Which of 12 crystals that contain yttrium has a band gap of 2.230 eV, within 0.200 eV? The band gap is calculated with rSCAN in Quantum ESPRESSO, one candidate at a time. Before these calculations, all structures had been relaxed with PBEsol. Each candidate comes with a known mean atomic mass:

```json
[
  {"candidate": "Y2Hf2O7 (Fd-3m)", "mean atomic mass (u)": 58.80},
  {"candidate": "Y2Ti2O7 (Fd-3m)", "mean atomic mass (u)": 35.05},
  {"candidate": "YNbO4 (P-4m2)", "mean atomic mass (u)": 40.97},
  {"candidate": "LaYAl2O6 (R32)", "mean atomic mass (u)": 37.78},
  {"candidate": "Y6ScAlN8 (P2/m)", "mean atomic mass (u)": 44.84},
  {"candidate": "YNbSN2 (P-6m2)", "mean atomic mass (u)": 48.38},
  {"candidate": "YAlO3 (P6_3/mmc)", "mean atomic mass (u)": 32.78},
  {"candidate": "Y2PCl3 (P4/mmm)", "mean atomic mass (u)": 52.52},
  {"candidate": "YAlO3 (R-3c)", "mean atomic mass (u)": 32.78},
  {"candidate": "YAlO3 (P3m1)", "mean atomic mass (u)": 32.78},
  {"candidate": "Y2PBrCl2 (Pmmm)", "mean atomic mass (u)": 59.93},
  {"candidate": "YNbO4 (P-1)", "mean atomic mass (u)": 40.97}
]
```

Within crystals that contain yttrium, mean atomic mass and band gap mostly move in opposite directions in earlier results, with a higher mean atomic mass giving a smaller band gap. This guides which candidate comes next. Y6ScAlN8 comes first. Its band gap is 0.559 eV. Too low, so the search moves to a lower mean atomic mass. LaYAl2O6, at 37.78 u, gives 5.289 eV. That is too high, so a crystal with a higher mean atomic mass comes next: YNbO4 (P-4m2), with 40.97 u. It gives 2.097 eV. It is therefore the crystal that was sought, and no further candidates need checking.